Which of 9 crystals with the antifluorite structure has a density of 7.4 g/cm³, within 0.3 g/cm³? I calculated the density with PBE in the unnamed code, one candidate at a time.

Below, each candidate is listed with its known mean atomic mass.

| candidate | mean atomic mass (u) |
|---|---|
| Re2Br | 151 |
| In2O | 82 |
| Mo2Ge | 88 |
| Ru2Mo | 99 |
| Ga2O | 52 |
| Hg2Si | 143 |
| Si2C | 23 |
| Al2O | 23 |
| Ca2Sc | 42 |

I relied on a trend seen in earlier results for crystals with the antifluorite structure: where the mean atomic mass is higher, the density is mostly higher as well. A first run for Si2C gives 2.9 g/cm³. The result lies below the target, so the next candidate was In2O, with a higher mean atomic mass of 82 u. Its result is 6.2 g/cm³. A straight line through the last two results puts the target at a mean atomic mass of about 103 u. Of the remaining candidates, Ru2Mo comes nearest, at 99 u. It gives 9.7 g/cm³. A straight line through the last two results puts the target at a mean atomic mass of about 88 u. Of the remaining candidates, Mo2Ge comes closest (88 u), and it gives 8.3 g/cm³. Outcome of the search: no crystal found. Judging from the results and the rule I followed, the mean atomic mass of the wanted crystal should lie between 82 u and 88 u, yet no remaining candidate has a value there. Closest result: Mo2Ge, 8.3 g/cm³.